Matching a target band gap of InTlB2O6 (R-3) through adjustment of the biaxial strain in the (11-20) plane

Calculations with PBEsol in GPAW are used to find the biaxial strain in the (11-20) plane at which the band gap of InTlB2O6 (R-3) matches 1.72 eV, with a tolerance of 0.01 eV. Runs were possible at -3, -2, -1 and 0 % only, and the discussion below is confined to these settings.

The first calculation, at 0 %, gives 1.69 eV.

With the initial run placed at the end of the range and its result lying below the target, every remaining candidate setting lies on a single side. Of these, -1 % is taken next, and it gives 1.73 eV.

The result agrees with the target of 1.72 eV to within the tolerance, so no further runs are required.